### Screening crystals of space group Immm for a target formation energy

Sought here is a crystal among 8 crystals of space group Immm with a formation energy of −0.3311 eV/atom, within 0.0500 eV/atom. Values come from RPA@r2SCAN in VASP, one candidate at a time. Geometries come from an earlier relaxation with r2SCAN. Listed below: the known mean atomic mass of all candidates.

| candidate | mean atomic mass (u) |
|---|---|
| ScGa2N3 | 37.7 |
| VPt2 | 147.0 |
| ScAl2N3 | 23.5 |
| SrZn2O3 | 44.4 |
| Li9SbAs2 | 27.8 |
| VNi2 | 56.1 |
| TaAl2N3O | 41.8 |
| ScIn2N3 | 52.8 |

For crystals of space group Immm, a higher mean atomic mass has mostly gone with a higher formation energy in earlier results. The choice is guided by that.

1. For ScAl2N3, the first candidate, the formation energy is −1.5630 eV/atom.
2. Too low. Turning to a higher mean atomic mass, the next candidate is VNi2 (56.1 u), which gives −0.2198 eV/atom.
3. Drawing a straight line through the last two points suggests a mean atomic mass of roughly 53.4 u, so ScIn2N3 (52.8 u) is next. It gives −0.5875 eV/atom.

No untried candidate has a mean atomic mass between 52.8 u and 56.1 u, which is where the results so far and the search rule place the wanted crystal. The search therefore stops here. Of all results, the one for VNi2 came closest, with −0.2198 eV/atom.